Share of In replaced by Al needed for a chosen mean nearest-neighbour distance in SrLiIn3P4 (P-43m)

At which share of In replaced by Al does the mean nearest-neighbour distance of SrLiIn3P4 (P-43m) reach 2.492 Å, within 0.010 Å? Calculations with PBE+D3 in CP2K are used to find out. The available settings are limited to 0, 33.3, 66.7 and 100 %.

We start at 66.7 %, which gives 2.471 Å. That is below the target, and a single run does not show which way to move, so a second run is made at 100 %. It gives 2.415 Å. Since the last step made things worse, we switch to 33.3 %, on the opposite side. The result is 2.524 Å. The target of 2.492 Å lies between what 33.3 % and 66.7 % give, and those two are neighbours, so no setting remains to try. Neither result is within tolerance. The best available is 66.7 % with 2.471 Å, and linear interpolation suggests about 53 %.